We search 10 crystals of space group P3m1 for a density of states near the Fermi level of 0.240 states/eV per atom within 0.010 states/eV per atom, calculating each candidate separately with LDA (VWN) in FLEUR. We take the crystal structures from relaxations carried out with rev-vdW-DF2.

The following table gives the known mean atomic mass for all candidates.

```
candidate,mean atomic mass (u)
SnTeSe,108.43
VGe2SbTe5,106.22
GaInBiCl,107.24
TaMoTeSe3,106.90
ZrCuGe2O5,42.22
Pt3Te2Se4,128.48
PtMoTeSe3,109.26
NbSnSe2S2,72.28
TaPtSnS6,76.34
Ge2SeS3,53.40
```

The search draws on a trend from earlier results: crystals of space group P3m1 with a higher mean atomic mass mostly have a higher density of states near the Fermi level. The first candidate is TaMoTeSe3, with a density of states near the Fermi level of 0.594 states/eV per atom. Since the value is too high, we move to a lower mean atomic mass and calculate ZrCuGe2O5 (42.22 u), which yields 0.236 states/eV per atom. The result falls within the tolerance of the target, so this crystal is the one sought, found after two runs.